The aim is to find which of 12 crystals that contain lanthanum has a formation energy of -0.58 eV/atom, within 0.10 eV/atom. The formation energy is calculated with PBEsol in VASP 6.6.1, one candidate at a time.

The mean atomic mass of each candidate is already known and is listed in the table below.

```
candidate  structure  mean atomic mass (u)
LaEuNi2O6     P4/mmm                  50.4
LaYAl2O6      P2_1/c                  37.8
LaSb       rock salt                 130.3
LaTi2AgO6     P4/mmm                  43.9
La2LuTaO7       Cmmm                  67.8
Ca2LaRuO6       C2/m                  41.6
LaPd5         P6/mmm                 111.8
La2ScTiO6      Fm-3m                  46.7
LaY2AlO6        P3m1                  44.0
La3Si7          Cmmm                  61.3
RbLaSn2O6     P4/mmm                  55.8
LaAgW2Se8        I-4                 103.9
```

Among crystals that contain lanthanum, a higher mean atomic mass has mostly gone with a higher formation energy in earlier results, and the search makes use of this.

1. The calculation for LaY2AlO6, the first candidate, gives -3.21 eV/atom.
2. Because the last result is too low, the search moves to a crystal with a higher mean atomic mass, namely LaPd5 (111.8 u). The result is -0.55 eV/atom.

Since this result is within the tolerance of the target value, the search among the candidates is complete.